Here we look for a crystal with a maximum zone-centre phonon frequency without LO shift of 373 cm⁻¹, within 20 cm⁻¹, among 16 crystals of four elements. One candidate at a time is calculated with r2SCAN using VASP 6.6.1. Since the bulk modulus of each candidate was calculated earlier, we can list it right away:

```
candidate   structure  bulk modulus (GPa)
AlGaInAs3        P3m1               66.95
YScAlN3          P3m1              205.33
AlGaIn2Sb4      P-4m2               48.41
Ba2YNbO6        Fm-3m              147.90
Al3AsPN          P3m1              100.03
RbMg4As2P      P4/mmm               30.68
GaB2SbAs2        P3m1               97.18
Ba2HfTiO6       Fm-3m              177.81
Y2ScGaN4         P2/m              180.27
Ba2BiPO6        Fm-3m              152.44
AlIn2AsP2        P3m1               70.78
AlInSbN          P3m1               73.58
AlIn2AsP2       I-4m2               72.13
Cu2HgSiSe4      I-42m               67.11
Cu2HgSiS4       I-42m               81.00
Mg3Be2Se4S      I-4m2               62.75
```

What do earlier results for crystals of four elements tell us? Mostly, a higher bulk modulus goes together with a higher maximum zone-centre phonon frequency without LO shift, and we will let this guide the choice.

1. As a first try, Ba2BiPO6 gives 740 cm⁻¹.
2. Because the result is too high, we choose RbMg4As2P, whose bulk modulus of 30.68 GPa is lower. Its result is 327 cm⁻¹.
3. Using a straight line through the two latest results, the estimate is a bulk modulus of about 44.24 GPa. Of the candidates left, AlGaIn2Sb4 (48.41 GPa) is closest, and its result is 318 cm⁻¹.
4. This time the rule of thumb did not hold: AlGaIn2Sb4 took us further from the target. Clearly the bulk modulus is not the only factor, so we go on. Because the result is too low, we choose AlGaInAs3, whose bulk modulus of 66.95 GPa is higher. Its result is 361 cm⁻¹.

This is the crystal we were looking for, so the search is finished.